The question is: what pressure brings the volume per atom of B6PN5 (R32) to 9.916 Å³, to within 0.040 Å³? The calculations use rev-vdW-DF2 in VASP. Runs can be done at 0, 1, 2 and 4 GPa, and at no other setting.

The first run, at 0 GPa, gives 10.220 Å³. The next run uses 2 GPa and gives 9.701 Å³. This choice follows from two facts: the value so far is too high, and pressure lowers the volume per atom. The linear estimate from the last two runs is about 1.2 GPa. At 1 GPa, the nearest available setting, the result is 9.928 Å³. This result is within the tolerance, and the search ends after three runs.